Here the search runs over 10 crystals that contain molybdenum, seeking a minimum direct gap of 1.68 eV within 0.04 eV. We compute one candidate at a time, with PBE in FLEUR MaX-R8.1. Before these calculations, the structures were relaxed using rev-vdW-DF2, which is not the method used for the values here.

The table below gives the known mean atomic mass of each candidate.

```
candidate   structure  mean atomic mass (u)
MoTeSe         P6_3mc                 100.8
WMoS4           P-6m2                  68.0
MoSe2        P6_3/mmc                  84.6
WMoTe2Se2       P-6m2                 115.5
MoTeSe          P-6m2                 100.8
MoS2         P6_3/mmc                  53.4
Mo4Te7Se         P3m1                 113.0
WMoTe4          P-6m2                 131.7
MoTe2             R3m                 117.0
Mo4Te2SeS5         Cm                  73.2
```

For crystals that contain molybdenum, previous results suggest that the minimum direct gap is mostly smaller where the mean atomic mass is higher. The choice is guided by this. The search begins with WMoTe2Se2, which gives 0.44 eV. The value is below the target, so we turn to a crystal with a lower mean atomic mass. For MoS2, at 53.4 u, the result is 1.66 eV. That matches 1.68 eV within the tolerance, so this crystal is the one sought, found after two runs.